# Which of the crystals that contain carbon has the wanted density

We have 16 crystals that contain carbon and want one whose density is 7.476 g/cm³, plus or minus 0.300 g/cm³. One candidate at a time, we calculate it with LAK in VASP.

For each candidate the mean atomic mass is already available, as listed below.

```
candidate,structure,mean atomic mass (u)
Ta3CN2,R32,97.1
MoSiC2,P-4m2,37.0
TiWSiC3,P3m1,49.3
HfC,rock salt,95.3
HfTiCN,P4/mmm,63.1
Al4GeC2,R3m,29.2
VMoC2,P-3m1,42.7
Ta4PtSnC4,P3m1,108.6
ZrMoCN,R3m,53.3
TaNb3C4,Pm-3m,63.5
ZrNbCN,R3m,52.5
VWCS,R3m,69.7
TaNbCN,Cm,75.0
TiVC2,R-3m,30.7
SnC,zinc blende,65.4
NbSiC2,P-4m2,36.3
```

For crystals that contain carbon, the mean atomic mass and the density have mostly risen together in earlier results: a higher mean atomic mass, a higher density. That tells us where to look next.

So we try VMoC2 first, and the density is 6.986 g/cm³. Too low. We go to a higher mean atomic mass and take TiWSiC3, whose mean atomic mass is 49.3 u. That gives 6.627 g/cm³. The rule of thumb doesn't hold for TiWSiC3: the result got further from the target, so other things matter besides the mean atomic mass. We're under the target, so the next candidate should have a higher mean atomic mass. ZrMoCN has 53.3 u, and it comes out at 7.612 g/cm³. So this crystal is the match, and the search ends after three runs.